Among 12 crystals of space group Cm, one with a minimum direct gap of 0.408 eV, within 0.100 eV, is sought. Calculations use PBE in SIESTA, for one candidate at a time. A separate relaxation with PBEsol gave the crystal structures used here. The known mean atomic mass of the candidates is as follows.

```
candidate    mean atomic mass (u)
AlGa6SbAs6                     73
Y3Al5N8                        32
AlGa2As2P                      58
Y2AlGaAs4                      72
Y2AlGaN4                       41
Sc2AlInO6                      33
GaInN2                         53
In6SbAsP4                      84
La3YO6                         60
YSc2AlO6                       30
Y2AlGaP4                       50
AlGaIn2As3P                    73
```

Earlier work on crystals of space group Cm shows a trend. A higher mean atomic mass mostly comes with a smaller minimum direct gap. The next candidate is chosen with this in mind. We start with Y2AlGaN4. The calculated minimum direct gap is 1.471 eV. The result is too high. We turn to a higher mean atomic mass and choose AlGa2As2P (58 u). It yields 1.489 eV. The result for AlGa2As2P moved away from the target. This goes against the rule of thumb. So the mean atomic mass is not all that counts. The search goes on. Since the result is too high, AlGa6SbAs6 comes next. Its mean atomic mass of 73 u is higher. The calculation gives 0.410 eV. This crystal meets the target of 0.408 eV. No more candidates need testing.